Finding the biaxial strain in the (100) plane that sets the band gap of ZrSiO4 (I4_1/amd)

This search determines the biaxial strain in the (100) plane that brings the band gap of ZrSiO4 (I4_1/amd) to 4.249 eV (tolerance 0.020 eV). Each run is a rev-vdW-DF2 calculation in CP2K 2026.2. The geometries come from a prior relaxation with PBE. Runs are available only at -1.5, 0, +1.5 and +3 %.

Run 1 at 0 %: 4.453 eV. Since the result lies above the target and the direction of change is not yet known, a second run follows at −1.5 %: 4.567 eV.

A straight line through the last two runs reaches the target at about +2.7 %. The nearest available setting, +3 %, gives 4.235 eV. This is within the tolerance, and the search ends.

For reference, the runs are listed below in the order performed.

<table>
<tr><th>strain (%)</th><th>band gap (eV)</th></tr>
<tr><td>0</td><td>4.453</td></tr>
<tr><td>−1.5</td><td>4.567</td></tr>
<tr><td>3</td><td>4.235</td></tr>
</table>